**Setting the density of CdP2 (Pna2_1) by adjusting the biaxial strain in the (001) plane**

I search for the biaxial strain in the (001) plane at which the density of CdP2 (Pna2_1) comes to 4.20 g/cm³, accepting a deviation of 0.01 g/cm³. Each run is an HSE06 calculation in the unnamed code. I can only carry out calculations at -2.4, -1.2, 0, +1.2 and +2.4 % and at no other setting.

I start at -1.2 %, which gives 4.17 g/cm³. So far the value is too low. From physics, stretching a crystal usually lowers its density. I therefore continue with -2.4 %, and the result is 4.22 g/cm³. Since -2.4 % and -1.2 % are adjacent settings whose results straddle the target of 4.20 g/cm³, and both fall outside the tolerance, no setting succeeds. I report -2.4 % as the closest, with 4.22 g/cm³, and an interpolated estimate of about -1.9 %.